Formation energy as a selection criterion for crystals that contain copper

This section describes a search among 10 crystals that contain copper for a formation energy of -0.863 eV/atom, with a tolerance of 0.030 eV/atom. Calculations are performed with r2SCAN in the unnamed plane-wave code, one candidate at a time. Before the search, the mean atomic mass of each candidate is already available, as shown in the following table.

```
candidate              mean atomic mass (u)
Li2CuPS4 (I-4)                        29.58
Cu3Rh (Cmmm)                          73.39
Cd2Cu4Si2TeSe7 (Cm)                   75.97
CuPdSnSb (P3m1)                      102.61
Cu6GeSn (Pmm2)                        71.58
AlCu8 (I4/mmm)                        59.48
Ti2Al2NiCu2Pt (P-4m2)                 66.32
AlCu2Sn3 (Fmm2)                       85.03
CuSiAsS (R3m)                         49.65
In2Cu (P4/mmm)                        97.73
```

Candidates are selected using a trend found in earlier results for crystals that contain copper: those with a higher mean atomic mass mostly have a higher formation energy.

For CuSiAsS, the first candidate, the calculated formation energy is -0.369 eV/atom. This result is above the target, so a crystal with a lower mean atomic mass is taken next: Li2CuPS4, whose mean atomic mass is 29.58 u. It gives -0.864 eV/atom. The target is thereby met within the tolerance, and this crystal is taken as the one looked for.